### Which of the crystals that contain lead reaches the wanted shear modulus

Using SevenNet 0.13.0 with SevenNet-0, the workflow calculates the shear modulus of 11 crystals that contain lead one by one until it finds a value of 24.7 GPa, within 2.0 GPa.

The table below lists the formation energy of each candidate, as known from earlier calculations.

```
candidate,formation energy (eV/atom)
ZnCu2PbS4 (I-42m),-0.36
Sn3PbO8 (Cmmm),-1.46
Pb3BPO3 (P6_3/mmc),-1.15
SrHf2Si6PbO18 (P312),-2.94
BaPbO3 (cubic perovskite),-1.73
HfTiPb2O6 (Amm2),-2.47
CdPbSe2 (P4/mmm),-0.49
Ge3SnPb3C (Cm),0.56
TiSnPb2O6 (Pmm2),-1.88
BaSrPbF6 (P3m1),-3.38
Cd2Pb3Te2Se3 (C2/m),-0.48
```

Since, among crystals that contain lead, the shear modulus has mostly been lower where the formation energy is higher, the workflow takes this into account when choosing the next candidate. The first candidate is Ge3SnPb3C, whose shear modulus comes out as 7.2 GPa. With the last result too low, CdPbSe2 is chosen next for its lower formation energy of −0.49 eV/atom. Its calculation gives 23.8 GPa. The result matches the target of 24.7 GPa within the tolerance, so the search stops with this crystal.